At what biaxial strain in the (001) plane is the density of Ta2O5 (Cmmm) equal to 7.13 g/cm³, within 0.01 g/cm³? We settle this with PBE calculations in the unnamed plane-wave code. In this set of calculations, runs are possible at 0, +0.75, +1.5 and +2.25 % and nowhere in between.

Our first calculation is at 0 %, and it gives 7.43 g/cm³. We are too high at the moment. Recall that stretching a crystal usually lowers its density. Following that, we try +1.5 % next, which gives 7.23 g/cm³. A straight line through the last two runs reaches the target at about +2.25 %. The nearest available setting is +2.25 %, and it gives 7.13 g/cm³. That meets the target, so we stop after three runs.